Finding the thickness of a film with (11-20) faces that gives MgSiN2 (P3m1) the wanted surface energy

At which thickness of a film with (11-20) faces does the surface energy of MgSiN2 (P3m1) reach 1.068 J/m², within 0.009 J/m²? To answer this, we ran r2SCAN calculations in the unnamed plane-wave code. Keep in mind that results exist only at 6.2, 7.7, 9.3 and 10.8 Å.

Starting at 9.3 Å, we get 0.969 J/m². That is too low, and one run doesn't show which way to go, so a second run follows at 6.2 Å. It gives 1.105 J/m². The results at 6.2 Å and 9.3 Å bracket the target, so 7.7 Å is next. It gives 1.065 J/m². That result is within the tolerance, which ends the search.